The task is to find which of 12 crystals of space group Pmm2 that contain tin has a maximum zone-centre phonon frequency without LO shift of 147.83 cm⁻¹, within 20.00 cm⁻¹. The maximum zone-centre phonon frequency without LO shift is calculated with SevenNet-l3i5 in SevenNet 0.13.0, one candidate at a time. The following table gives, for each candidate, the volume per atom obtained in earlier calculations.

| candidate | volume per atom (Å³) |
|---|---|
| BaSn2PbO6 | 14.52 |
| LiAlSn2O6 | 12.59 |
| Cu3Ag3Sn2 | 17.09 |
| Ti2SnPb3O9 | 14.68 |
| Sr2TiSnO6 | 13.16 |
| Ba2TiSnO6 | 14.04 |
| Sc2SnPbO6 | 16.02 |
| Ge7Sn | 25.04 |
| CuAg5Sn2 | 18.74 |
| Ag3Pd3Sn2 | 17.68 |
| Ca2TiSnO6 | 13.03 |
| Cu3Pd3Sn2 | 15.62 |

Within crystals of space group Pmm2 that contain tin, earlier results show a larger volume per atom mostly paired with a lower maximum zone-centre phonon frequency without LO shift, and this is what guides the choice here. For LiAlSn2O6, the first candidate, the calculation gives a maximum zone-centre phonon frequency without LO shift of 892.52 cm⁻¹. To bring the value down, we move to a larger volume per atom and take CuAg5Sn2, at 18.74 Å³. The calculation gives 138.22 cm⁻¹. Its result lies within the tolerance of the target, so this is the crystal sought, found after two runs.